At which biaxial strain in the (001) plane does the mean nearest-neighbour distance of SnPbO2 (P4mm) come to 2.204 Å, within 0.002 Å? Calculations with r2SCAN+rVV10 in VASP 6.6.1 are used to answer this. Runs can be performed at -4.5, -3, -1.5 and 0 %, and at no other setting.

The search starts at 0 %, with a result of 2.233 Å. It is known that stretching a crystal usually moves its atoms apart. As the value was too high, the search moved to -1.5 %, and the result was 2.219 Å. A straight line through the last two runs reaches the target at about -3.1 %. The nearest available setting is -3 %, which gives 2.204 Å. This meets the target within the tolerance. In total, three runs were needed.